We look for a crystal among 12 antimony-doped crystals that contain silicon whose substitution energy is 3.664 eV, within 0.200 eV. The substitution energy is calculated with r2SCAN, using the unnamed code, for one candidate after the other. From earlier calculations, the candidates have the following values of distance to the site's neighbours.

```
candidate   crystal structure                      defect  mean distance to neighbours (Å)
ZnSiP2                  I-42d  Sb-doped, cell of 40 atoms                           2.6751
Y5Si3                P6_3/mcm  Sb-doped, cell of 32 atoms                           3.2780
MgZnSiGeO6                 R3  Sb-doped, cell of 40 atoms                           2.2980
TiFe4Si3               P4/mmm  Sb-doped, cell of 32 atoms                           2.4619
WMoSi2Ge2                Cmmm  Sb-doped, cell of 36 atoms                           2.7355
Si5Sn2                    R3m  Sb-doped, cell of 42 atoms                           2.5911
CdAg2SiS4              Pmn2_1  Sb-doped, cell of 32 atoms                           2.4958
ZnSiN2                 Pna2_1  Sb-doped, cell of 32 atoms                           2.0536
Si3GeO8                    C2  Sb-doped, cell of 48 atoms                           1.9547
WSi2                   P6_222  Sb-doped, cell of 27 atoms                           2.7202
Si3Ge2                   C2/m  Sb-doped, cell of 40 atoms                           2.6076
MoSiC2                 P6_3mc  Sb-doped, cell of 32 atoms                           2.1070
```

The choice of candidate is guided by earlier results for antimony-doped crystals that contain silicon, in which a larger distance to the site's neighbours mostly came with a lower substitution energy. The first candidate is Sb-doped CdAg2SiS4, with a substitution energy of 2.653 eV. Since the result is below the target, we look for a smaller distance to the site's neighbours. Sb-doped MgZnSiGeO6, at 2.2980 Å, gives 9.027 eV. From a linear estimate, a distance to the site's neighbours of about 2.4644 Å should hit the target. Of the remaining crystals, Sb-doped TiFe4Si3 is closest at 2.4619 Å, and its result is 3.731 eV. Since this is close enough to 3.664 eV, we have found the crystal and stop here after three runs.